**Finding the biaxial strain in the (10-10) plane that gives FeCu (WC type) the density we want**

So, for FeCu (WC type): which biaxial strain in the (10-10) plane brings its density to 8.985 g/cm³, to within 0.010 g/cm³? We'll work it out with PBEsol, using SIESTA 5.4.2. Keep in mind that the choices are -3, -2, -1 and 0 %. We can't do a run at any other setting.

Starting at 0 %, we get 8.831 g/cm³. The value so far is too low, and we know that stretching a crystal usually lowers its density. That points us to -1 %, which gives 8.895 g/cm³. The linear estimate from the last two runs puts the target at about -2.4 %. At -2 %, the nearest option, we get 8.982 g/cm³. This is close enough to 8.985 g/cm³, within the tolerance, so the search is done after three runs.